Among 11 crystals that contain selenium, we seek a crystal whose maximum zone-centre phonon frequency without LO shift equals 266.8 cm⁻¹ to within 8.0 cm⁻¹. Candidates are calculated one after the other with PET-MAD-S 1.6+D3(BJ), using UPET. The volume per atom of each candidate is known from earlier calculations and is listed in the following table.

| candidate | structure | volume per atom (Å³) |
|---|---|---|
| BiSb3Te5Se | Cm | 32.5 |
| ZnAl2Se4 | I-42m | 23.5 |
| In8Te2Se5S | P3m1 | 30.4 |
| Mo4TeSe4S3 | Cm | 20.2 |
| Li3BiSe3 | R3c | 22.1 |
| HfPtSe4 | C2/m | 23.5 |
| Hg5PbSe3S3 | Cm | 28.4 |
| Zn2Cd3Se2S3 | R3m | 23.9 |
| Mo2TeSe3 | Imm2 | 21.9 |
| SnSe2 | CdI2 type | 26.1 |
| Ga8Te2Se3S3 | P3m1 | 24.6 |

The selection relies on a trend found earlier for crystals that contain selenium: a larger volume per atom mostly accompanies a lower maximum zone-centre phonon frequency without LO shift.

Starting with Mo2TeSe3, one obtains 348.4 cm⁻¹. The result exceeds the target. The next candidate is therefore SnSe2, whose volume per atom is larger at 26.1 Å³. Its result is 252.8 cm⁻¹. A straight line through the two latest results reaches the target at a volume per atom near 25.5 Å³. With 24.6 Å³, Ga8Te2Se3S3 is the nearest remaining candidate and gives 330.9 cm⁻¹. The search ends without a match. Judging by the results so far and by the rule that guided the search, the wanted crystal should have a volume per atom between 24.6 Å³ and 26.1 Å³, yet none of the untried candidates falls in that interval. The closest result was that of SnSe2, at 252.8 cm⁻¹.